**Selecting, from crystals that contain bromine, a crystal of given band gap**

Calculations with HSE06@PBE in GPAW 26.7.0 are used to find, among 13 crystals that contain bromine, a crystal with a band gap of 2.6 eV, within 0.2 eV. The candidates are treated one at a time. Prior to these calculations, the crystal structures were relaxed with PBE.

Each candidate is listed below together with its mean atomic mass, which is already known.

```
candidate     structure  mean atomic mass (u)
RbBrO3              R3m                    43
Na3LiBrCl3         Imm2                    33
CsRb3I2Br2       I4/mmm                   100
CsKBa4As2Br4       Imm2                    99
Cs2Au2Br5Cl        Fmm2                   109
Rb2SeBr6          Fm-3m                    81
Ag2BrCl          P4/mmm                    83
SrHBr            P4/nmm                    56
Cs2CdPbBr5Cl     P4/mmm                   102
Cs2RbSn3Br9       P-3m1                    95
Cs4RbBr2F3       P4/mmm                    83
SrLi4Se2Br2      P4/mmm                    48
NaAuBrCl            R3m                    84
```

As earlier results for crystals that contain bromine show, those with a higher mean atomic mass mostly have a smaller band gap, and this relationship informs the order in which candidates are examined.

The first candidate is NaAuBrCl, with a band gap of 1.1 eV.

The result is below the target, which points to a crystal with a lower mean atomic mass. For SrHBr, with a mean atomic mass of 56 u, the value obtained is 5.0 eV.

A linear estimate from the last two results puts the target near a mean atomic mass of 73 u. The closest remaining candidate is Rb2SeBr6 (81 u), which yields 2.6 eV.

The result matches the target of 2.6 eV within the tolerance, so this crystal is identified as the one sought.